The aim here is to find the strain along [100] under uniaxial stress that gives Si5Ge3 (Pm) a volume per atom of 21.46 Å³ within 0.02 Å³. All calculations were done with PET-OMat-S in UPET. Only -2.4, -1.6, -0.8 and 0 % can be used as settings.

A first run at 0 % results in 21.55 Å³. I found the value to be too high. As stretching a crystal usually gives it more volume, the next setting to try was −1.6 %, and it gave 21.34 Å³. A straight line through the last two runs reaches the target at about −0.69 %. The nearest available setting is −0.8 %, which gives 21.45 Å³. That is close enough to the target of 21.46 Å³, and no further runs were needed.